Here we have 13 crystals that contain titanium, and we want the one whose shear modulus is 72.76 GPa, within 4.00 GPa. We'll compute shear modulus candidate by candidate with SevenNet-l3i5 in SevenNet. Earlier calculations give us the volume per atom for each candidate, listed here:

| candidate | structure | volume per atom (Å³) |
|---|---|---|
| ZrHf2TiN4 | P4mm | 11.42 |
| ZrTiMo2C4 | C2/m | 11.01 |
| TiV3Co3PdSi4 | Pm | 12.87 |
| TiCo4Mo | F-43m | 12.23 |
| Ti2NbCN2 | I4mm | 10.28 |
| TiFe2BiO6 | R3 | 12.19 |
| Ti3WO8 | C222 | 12.38 |
| NaLiTi4O6 | P-3m1 | 9.92 |
| Ti2SnPb3O9 | P-3m1 | 13.17 |
| TiAl4Cu | Amm2 | 15.20 |
| ZrTi2Pb3O9 | P-3m1 | 13.50 |
| Ti2NiPtSi2 | Pmn2_1 | 14.20 |
| Ti2SiGeO8 | Immm | 9.78 |

In crystals that contain titanium, the trend from earlier results is that the shear modulus is mostly lower where the volume per atom is larger. We'll let that guide the choice. First up is Ti2NiPtSi2: 66.53 GPa. Too low. Next is ZrTi2Pb3O9, whose volume per atom is smaller at 13.50 Å³, and it gives 68.78 GPa. This crystal fits, and the search ends after two runs.